The aim here is to find, among 13 crystals of two elements, one with a band gap of 8.07 eV to within 0.30 eV. Each candidate is calculated in turn using GLLB-SC in GPAW 26.7.0. The geometries were taken from an earlier relaxation carried out with PBEsol.

Below we list the mean atomic mass, which is already available for all candidates.

```
candidate             mean atomic mass (u)
SiO2 (P4_12_12)                         20
Ga2Se3 (P6_122)                         75
BSb (zinc blende)                       66
BiCl3 (ReO3 type)                       79
CaCl2 (Pnnm)                            37
Na2Se (antifluorite)                    42
RuAs2 (Pnnm)                            84
CdF2 (P3_121)                           50
ZrSe2 (Pca2_1)                          83
MgSe (zinc blende)                      52
TlCl (Cmcm)                            120
PbF2 (P4_12_12)                         82
HfO2 (P4_2/mnm)                         70
```

Looking at earlier results for crystals of two elements, a higher mean atomic mass usually comes with a smaller band gap. The search makes use of this.

The search opens with BiCl3, and its band gap is 2.30 eV. With the result below the target, we try Na2Se, whose mean atomic mass of 42 u is lower. Its result is 4.82 eV. The last result is too low, which points to a crystal with a lower mean atomic mass. For SiO2, with 20 u, we get 9.84 eV. From a linear estimate based on the last two results, the target lies at a mean atomic mass of about 28 u. Among those left, CaCl2 is nearest (37 u) and gives 9.73 eV. Taken together, the results and the rule behind the search suggest that the wanted crystal has a mean atomic mass somewhere between 37 u and 42 u. Among the candidates not yet tried, there is none in that range, and so the search closes without a match. Of everything computed, CaCl2's 9.73 eV came nearest.